Tuning the volume per atom of Ga3AlN4 (P3m1) by biaxial strain in the (0001) plane

The task in this entry is to find the biaxial strain in the (0001) plane at which the volume per atom of Ga3AlN4 (P3m1) comes to 11.303 Å³, with a tolerance of 0.030 Å³. I use PET-MAD-S 1.6 in UPET. I can only run calculations at the following settings: 0, +1, +2 and +3 %.

A first calculation at 0 % yields 11.137 Å³.

The value so far is too low. Since stretching a crystal usually gives it more volume, I move to +1 %, which gives 11.305 Å³. This meets the target of 11.303 Å³ within the tolerance, so no further run is needed.